At what biaxial strain in the (110) plane does the volume per atom of Li (fcc) come to 21.54 Å³ (within 0.05 Å³)? To find out, we ran r2SCAN calculations in the unnamed plane-wave code. Runs can only be done at the following settings: 0, +1.2, +2.4 and +3.6 %.

Our first run is at 0 %, with a result of 21.02 Å³.

We know that stretching a crystal usually gives it more volume. With the current value too low, that points toward +2.4 %, which comes out at 21.53 Å³.

This is close enough to the target of 21.54 Å³, which ends the search after two runs.